### H3C4S3N (P2_1/c): solving for the pressure that yields a given effective electron mass

At what pressure does H3C4S3N (P2_1/c) reach an effective electron mass of 0.52 mₑ, to within 0.03 mₑ? To find out, we run r2SCAN calculations in VASP at several settings. Structure relaxation was done in an earlier step, using HSE06+D3. You can choose from 0, 0.5, 1 and 2 GPa. Other settings cannot be run.

To begin, we calculate at 0.5 GPa. The result is 0.81 mₑ. We are above the target, but one run does not give us a slope. At 1 GPa, the next run gives 0.66 mₑ.

The direction is right and the step was too short. Going on to 2 GPa, we get 0.51 mₑ. This is within the tolerance of the target, so the search stops here. An interpolation between the calculated points puts exactly 0.52 mₑ at around 1.933 GPa.